### Effect of pressure on the mean nearest-neighbour distance of NbReTe2S2 (P-6m2)

Target: a mean nearest-neighbour distance of 2.588 Å for NbReTe2S2 (P-6m2), within 0.001 Å. Setting varied: pressure. Method: PBE+D3(BJ) in VASP 6.6.1. For this question, the choice is limited to 0, 1, 2, 3 and 4 GPa, since those are the only settings at which runs are possible.

At 0 GPa, the result is 2.596 Å. At this point the result is too high. It is known that pressure usually brings the atoms closer together. Following that, the next run uses 2 GPa, and the value there is 2.588 Å. This is acceptably close to the target of 2.588 Å, so the search is complete.